To find which of 16 crystals that contain lead has a transverse speed of sound within 0.080 km/s of 1.221 km/s, I calculated the candidates in turn with PET-OMat-S, using UPET 0.3.1. Earlier calculations give the mean nearest-neighbour distance for each candidate, as follows:

| candidate | structure | mean nearest-neighbour distance (Å) |
|---|---|---|
| Fe3Ge2Pb | P6/mmm | 2.517 |
| Si3Ge5SnPb | Cm | 2.484 |
| GeSnPb6C4 | C2 | 2.445 |
| CdPb2Te2Se | P-3m1 | 3.096 |
| GaPb2SbO6 | P4/mmm | 2.134 |
| SnPb3C2 | C222_1 | 2.466 |
| NdSn2Pb | P4/mmm | 3.417 |
| Cr6GaPb | Pm-3 | 2.224 |
| K2Pb3Bi | R-3m | 3.521 |
| Ni2PbAs2H2O10 | C2/m | 1.620 |
| Pb4TeSeS2 | P3m1 | 2.887 |
| CdPbSeS | Cm | 2.666 |
| SnPb4TeSe4 | R3m | 3.091 |
| Sc3PbC | Pm-3m | 2.471 |
| Sc2Pd2Pb | P4/mbm | 2.844 |
| Zr10Pb7 | P-31m | 2.960 |

I chose with one rule in mind: for crystals that contain lead, earlier results show the mean nearest-neighbour distance and the transverse speed of sound mostly move in opposite directions, so a larger mean nearest-neighbour distance points to a lower transverse speed of sound.

The first candidate was Zr10Pb7. Its transverse speed of sound is 2.282 km/s.

That was too high. I tried K2Pb3Bi next, with a mean nearest-neighbour distance of 3.521 Å, which is larger, and found 1.103 km/s.

The last two points, on a straight line, suggest a mean nearest-neighbour distance of about 3.465 Å. Among those left, NdSn2Pb is nearest with 3.417 Å. It came out at 1.244 km/s.

So this is the crystal I was looking for, and I stopped after three runs.